Out of 15 crystals of space group R3, which one has a band gap of 5.7 eV, within 0.2 eV? We calculate band gap one candidate at a time with r2SCAN in VASP 6.6.1. From earlier calculations we already know the mean nearest-neighbour distance for every candidate. The table lists them.

| candidate | mean nearest-neighbour distance (Å) |
|---|---|
| Ga3AsN2 | 2.0487 |
| Si13Ge | 2.3564 |
| Al3GaO6 | 1.8674 |
| LiAgBi2O6 | 2.1310 |
| Pd4Bi4TeSe3 | 2.7042 |
| Ge7Te6Se | 2.7420 |
| Y2AlInO6 | 2.0091 |
| NaFeSb2O6 | 1.9990 |
| Ga3PN2 | 2.0291 |
| AlIn3O6 | 1.9942 |
| Pd4Se3S5 | 2.2755 |
| Zr3Si3N8 | 1.8023 |
| Sc2TiBiO6 | 2.0440 |
| Ga3SbN2 | 2.0436 |
| LaYAl2O6 | 2.0071 |

Looking at earlier results for crystals of space group R3, we see that a larger mean nearest-neighbour distance usually comes with a smaller band gap. That tells us where to look.

First up is LaYAl2O6: 4.6 eV. This is too low. A crystal with a smaller mean nearest-neighbour distance is next. This is Al3GaO6, with a mean nearest-neighbour distance of 1.8674 Å. It gives 5.7 eV. That's within the tolerance of the target, so we have found our crystal.